At which pressure does the mean nearest-neighbour distance of SnC (P6_3mc) attain 2.138 Å, within a tolerance of 0.003 Å? This question is addressed by PBEsol calculations in the unnamed plane-wave code. Calculations could be carried out only at 0, 4, 8, 12 and 16 GPa.

We begin at 0 GPa, which gives 2.177 Å.

The value obtained so far is too high. Since pressure usually brings the atoms closer together, the next run used 4 GPa, which gave 2.158 Å.

From a linear estimate through the last two points, the target is expected near 8.2 GPa. We therefore run at 8 GPa, the closest available setting, and obtain 2.140 Å.

With this result inside the tolerance, the search is complete after three runs in total.

The runs described above are listed below in the order in which they were carried out.

| pressure (GPa) | mean nearest-neighbour distance (Å) |
|---|---|
| 0 | 2.177 |
| 4 | 2.158 |
| 8 | 2.140 |